The question is which of 16 crystals that contain caesium reaches a minimum direct gap of 5.94 eV, within 0.30 eV. Candidates are calculated one after another using HSE06@PBE in GPAW. The crystal structures had been relaxed with PBE before these calculations.

Candidates with their known mean atomic mass:

<table>
<tr><th>candidate</th><th>structure</th><th>mean atomic mass (u)</th></tr>
<tr><td>CsHgF3</td><td>cubic perovskite</td><td>78.10</td></tr>
<tr><td>Cs4ZrSnI12</td><td>R-3m</td><td>125.80</td></tr>
<tr><td>Cs3KAg2As2</td><td>Pm</td><td>100.43</td></tr>
<tr><td>CsRbMg2I6</td><td>P-6m2</td><td>102.84</td></tr>
<tr><td>Cs2GaAgCl6</td><td>P-3m1</td><td>65.61</td></tr>
<tr><td>CsInSO</td><td>Pmm2</td><td>73.95</td></tr>
<tr><td>Cs2Se</td><td>Pnma</td><td>114.93</td></tr>
<tr><td>Cs2Se</td><td>P6_3/mmc</td><td>114.93</td></tr>
<tr><td>CsRbCl2</td><td>R-3m</td><td>72.32</td></tr>
<tr><td>Cs2ZnPbBr6</td><td>I4/m</td><td>101.78</td></tr>
<tr><td>Cs2RbGe3I9</td><td>P-3m1</td><td>114.09</td></tr>
<tr><td>Cs2RbF3</td><td>I4/mmm</td><td>68.05</td></tr>
<tr><td>CsLiI2</td><td>P-3m1</td><td>98.41</td></tr>
<tr><td>CsCaF3</td><td>cubic perovskite</td><td>46.00</td></tr>
<tr><td>CsRbMg2F6</td><td>P-6m2</td><td>38.10</td></tr>
<tr><td>CsPbI2Cl</td><td>Pmmm</td><td>125.87</td></tr>
</table>

Guide for the choice: in earlier results for crystals that contain caesium, mean atomic mass and minimum direct gap mostly move in opposite directions, a higher mean atomic mass with a smaller minimum direct gap.

The search begins with Cs2RbGe3I9, whose minimum direct gap is 1.01 eV.

Since the value is too low, Cs2RbF3 is tried next for its lower mean atomic mass of 68.05 u. It gives 7.39 eV.

The last two results give a linear estimate of about 78.51 u for the mean atomic mass. Among the remaining crystals CsHgF3 is closest, at 78.10 u. It gives 4.68 eV.

Linear estimate from the last two results: a mean atomic mass of about 73.43 u. Next is CsInSO (73.95 u), the closest left, with 1.42 eV.

CsInSO breaks the rule of thumb: its result lies further from the target. The mean atomic mass does not settle everything, and the search continues. Since the value is too low, CsRbCl2 is tried next for its lower mean atomic mass of 72.32 u. It gives 6.09 eV.

Found after five runs: this crystal is within the tolerance of the target value.